**Finding the biaxial strain in the (001) plane that gives Zr2SiGe (Pmn2_1) the wanted mean nearest-neighbour distance**

Let's find, for Zr2SiGe (Pmn2_1), the biaxial strain in the (001) plane at which the mean nearest-neighbour distance is 2.63 Å, allowing 0.01 Å either way. The calculations are done with PBEsol in the unnamed code. Our options for the calculation are -3, -2, -1 and 0 %. Any answer has to be one of these.

Our first run is at −2 %, and it returns 2.59 Å. With the value too low, and given that stretching a crystal usually moves its atoms apart, the next setting to try is −1 %. It gives 2.61 Å. Put a straight line through the last two results and it crosses the target around 0.0 %. The closest setting on offer is 0 %, which gives 2.63 Å. That is within the tolerance, so we stop.